Searching crystals with the wurtzite structure for a target minimum direct gap

Which of 14 crystals with the wurtzite structure has a minimum direct gap of 1.7 eV, within 0.2 eV? This is found by calculations with mBJ in VASP, one candidate at a time. A separate method, PBEsol, was used earlier to relax the structures.

The mean atomic mass of each candidate is available beforehand. It is shown here.

| candidate | mean atomic mass (u) |
|---|---|
| InAs | 95 |
| CdS | 72 |
| BAs | 43 |
| HgS | 116 |
| AlSb | 74 |
| AlN | 20 |
| GaP | 50 |
| AlAs | 51 |
| InN | 64 |
| MgO | 20 |
| InP | 73 |
| ZnO | 41 |
| GaN | 42 |
| BN | 12 |

Among crystals with the wurtzite structure, a higher mean atomic mass has mostly been found together with a smaller minimum direct gap. The choice of candidates is guided by this. The first candidate is HgS. Its minimum direct gap comes out as 0.7 eV. This is too low. So a crystal with a lower mean atomic mass is taken next: AlSb, with 74 u. It gives 1.6 eV. This crystal meets the requirement. The search is finished after two runs.